Among 14 crystals of two elements, I searched for one with a density of 6.77 g/cm³, within 0.20 g/cm³. The calculations used PBE+D3(BJ) in GPAW 26.7.0, one candidate per run.

Below is the mean atomic mass of each candidate, known before the search.

```
candidate             mean atomic mass (u)
PdTe2 (CdI2 type)                    120.5
PtSn2 (I4/mmm)                       144.2
Li2Se (antifluorite)                  31.0
AlCl3 (C2/m)                          33.3
TlI3 (I4/mmm)                        146.3
TeI2 (rutile)                        127.1
GaSe (C2/m)                           74.3
SnF4 (I4/mmm)                         38.9
GaSe (rock salt)                      74.3
CuCl (zinc blende)                    49.5
ZrSe2 (P6_3/mmc)                      83.1
Li3Hg (Fm-3m)                         55.4
CuBr (P6_3/mmc)                       71.7
GeC3 (P-6m2)                          27.2
```

Earlier results tell us something about crystals of two elements. When the mean atomic mass is higher, the density is mostly higher too. I relied on that. The search began with CuCl. That gives 4.28 g/cm³. The result is below the target. I moved to a crystal with a higher mean atomic mass, ZrSe2 with 83.1 u. It comes out at 5.69 g/cm³. The last two results, on a straight line, reach the target at a mean atomic mass near 108.8 u. Among the candidates left, PdTe2 is nearest with 120.5 u. It comes out at 8.45 g/cm³. The short answer is that the search found nothing. In total it took three runs. Based on what we computed and on the search rule, the mean atomic mass we need lies between 83.1 u and 120.5 u. I went through the candidates we had not tried yet. None of them has a mean atomic mass in that range. The best we got was 5.69 g/cm³, for ZrSe2.